Finding the strain along [11-20] under uniaxial stress that gives MgZnSi2O6 (R3) a chosen band gap

The question here is at which strain along [11-20] under uniaxial stress the band gap of MgZnSi2O6 (R3) reaches 4.632 eV, within 0.004 eV. We answer it with calculations using PBEsol in VASP. Keep in mind that runs exist for -3.6, -2.4, -1.2 and 0 % only.

The search begins with a run at 0 %. The result is 4.560 eV.

The first run was made at an extreme setting, and the result was below the target. Only one side of the range is left to try. With -2.4 % the value is 4.634 eV.

That is close enough to the target of 4.632 eV, and the search ends after two runs.

An interpolation between the runs suggests that exactly 4.632 eV corresponds to about -2.34 %.